Target: a band gap of 3.457 eV ± 0.050 eV for MgSiN2 (Pna2_1). The setting varied is share of Mg replaced by Zn, and each run is a PBE calculation in VASP. The available settings are limited to 0, 25, 50, 75 and 100 %.

Starting at 25 %, the value obtained is 3.598 eV. Too high so far. To establish the direction, a second point is taken at 75 %, which yields 3.266 eV. The last two runs, joined by a straight line, point to about 46 %. Taking the nearest available setting, 50 %, gives 3.366 eV. Neither 25 % nor 50 % gives a result within the tolerance, although 3.457 eV lies between them. Of the two, 50 % is nearer, with 3.366 eV. A linear estimate between the two results puts the target at about 40 %.